At which pressure does the lattice parameter a of Ag3Bi2SbS6 (P-3m1) reach 3.994 Å, within 0.003 Å? Calculations with SevenNet-0 in SevenNet 0.13.0 answer this. Runs can only be done at 0, 1.5, 3 and 6 GPa. Nothing in between is available.

At 3 GPa, the first calculation yields 3.976 Å. So far the result is too low. It is known that pressure usually shortens the lattice parameters. This points to 1.5 GPa as the next setting, and it gives 3.994 Å. The target of 3.994 Å is met within the tolerance, and the search finishes after two runs.